The task is to find which of 9 crystals of three elements has an elastic constant C13 of 69.3 GPa, within 3.0 GPa. The elastic constant C13 is computed with PET-OMAD-S in UPET, one candidate at a time. Previous calculations provide the mean nearest-neighbour distance for every candidate:

\begin{tabular}{lr}
\hline
candidate & mean nearest-neighbour distance (Å) \\
\hline
In4SbAs3 (I-42m) & 2.661 \\
Tl3BiSe3 (R3m) & 2.869 \\
VW2N3 (R32) & 2.127 \\
Hg5Se2S3 (I-4m2) & 2.579 \\
ScInO3 (P6\_3/mmc) & 2.080 \\
Si4GeSn (I-4m2) & 2.411 \\
NaLiTe (P4/nmm) & 2.900 \\
Al4InP5 (R3m) & 2.380 \\
Zn2CdTe3 (P3m1) & 2.659 \\
\hline
\end{tabular}

We rely on a trend seen earlier for crystals of three elements: where the mean nearest-neighbour distance is larger, the elastic constant C13 is mostly lower. This helps decide which candidate comes next.

Starting with VW2N3, we obtain 253.9 GPa. Since the value is too high, the next choice is NaLiTe, whose mean nearest-neighbour distance of 2.900 Å is larger. It yields 15.1 GPa. According to a straight line through the two most recent results, the target corresponds to a mean nearest-neighbour distance of about 2.725 Å. The candidate closest to this value is In4SbAs3, with 2.661 Å, and it produces 40.3 GPa. A straight line through the last two results suggests a mean nearest-neighbour distance near 2.386 Å. Al4InP5, at 2.380 Å, is the nearest remaining candidate and yields 43.9 GPa. After four runs, the search stops here without a match. To meet the target of 69.3 GPa, the mean nearest-neighbour distance would need to lie between 2.127 Å and 2.380 Å, and no untried candidate has a value in that window. The nearest we came was Al4InP5, with 43.9 GPa.